At which biaxial strain in the (0001) plane does the minimum direct gap of MoS2 (P6_3/mmc) reach 1.548 eV, within 0.020 eV? We answer this with calculations using PBE+D3(BJ) in VASP. Runs are available at -1.5, 0, +1.5 and +3 % and at no other settings.

Our starting point is 0 %, which gives 1.707 eV.

That is too high. With one run we cannot yet tell which way to go, so we try +3 % next and get 1.402 eV.

The straight line through our last two points crosses the target near +1.6 %. Running at +1.5 %, the closest setting, gives 1.546 eV.

We are now close enough to the target of 1.548 eV, and the search is complete after three runs.

It helps to collect all the runs in one place, so the table below gives them in the order they were made.

```
strain (%)  minimum direct gap (eV)
0                             1.707
3                             1.402
1.5                           1.546
```